# Which of the crystals of space group R3m that contain germanium has the wanted linear thermal expansion coefficient at 300 K

Among 8 crystals of space group R3m that contain germanium, the question is which has a linear thermal expansion coefficient at 300 K of 3.14 ×10⁻⁶/K, within 0.70 ×10⁻⁶/K. To answer it, candidates are calculated in turn with PET-OMAD-S in UPET.

Previous calculations provide the Debye temperature of each candidate. They are listed in the table below.

```
candidate,elastic Debye temperature (K)
Si3Ge,470.1
CdGeN2,385.6
GePbTeSe,192.7
GeSnSeS,253.0
GeTe,230.8
MgGeN2,563.9
ZnGeN2,530.3
Si7Ge,512.4
```

Earlier data on crystals of space group R3m that contain germanium show a tendency that helps here. Those with a higher Debye temperature mostly have a smaller linear thermal expansion coefficient at 300 K, and the next candidate is chosen accordingly.

The first calculation, for GeTe, gives a linear thermal expansion coefficient at 300 K of 11.94 ×10⁻⁶/K. The value is too high. A higher Debye temperature should help, so CdGeN2 (385.6 K) is next. Its result is 6.11 ×10⁻⁶/K. A linear estimate through the last two results gives a Debye temperature of about 464.5 K. Next is Si3Ge, with 470.1 K, the closest among the remaining candidates. The result is 3.38 ×10⁻⁶/K. That is within the tolerance of the target, and this crystal is the one we wanted.